This section seeks the pressure that brings the band gap of NbBiO4 (I-4m2) to 1.133 eV, within 0.030 eV. The calculations are done with r2SCAN in VASP 6.6.1. Only the settings 0, 5, 10, 15 and 20 GPa were available for the runs.

With 15 GPa as the first setting, the result is 0.744 eV. Since the value is too low and one run alone cannot show the direction, a second run follows at 5 GPa, giving 1.002 eV. From a straight line through the last two points, about -0.1 GPa should reach the target. Running at the nearest setting, 0 GPa, gives 1.132 eV. Since this result is close enough to the target of 1.133 eV, the search ends.